# Screening crystals that contain calcium for a wanted maximum zone-centre phonon frequency without LO shift

Goal: a maximum zone-centre phonon frequency without LO shift of 244.9 cm⁻¹ ± 20.0 cm⁻¹ among 12 crystals that contain calcium. Candidates are calculated one by one (vdW-DF-cx, SIESTA 5.4.2). Known mean atomic mass of each candidate:

```
candidate,mean atomic mass (u)
Ca2P (R-3m),37.0
CaAl2S4 (spinel),31.8
Ca2O (R-3m),32.1
BaCaHf2O6 (Amm2),63.0
Ca2N (R-3m),31.4
SrCaF4 (P4/nmm),33.9
CaCoO2 (P4/mmm),32.8
Ca2PH (P3m1),28.0
CaZnTe2 (R-3m),90.2
CaAl2 (P6/mmm),31.3
CaZnTeSe (R3m),78.0
Ca4Bi2O (I4/mmm),84.9
```

Guide: for crystals that contain calcium, earlier results show a lower maximum zone-centre phonon frequency without LO shift mostly where the mean atomic mass is higher. Ca2O comes first and yields 284.5 cm⁻¹. To come down, the search turns to a higher mean atomic mass: Ca2P (mean atomic mass 37.0 u) yields 256.8 cm⁻¹. The result meets 244.9 cm⁻¹ within the tolerance, and this crystal is the one looked for.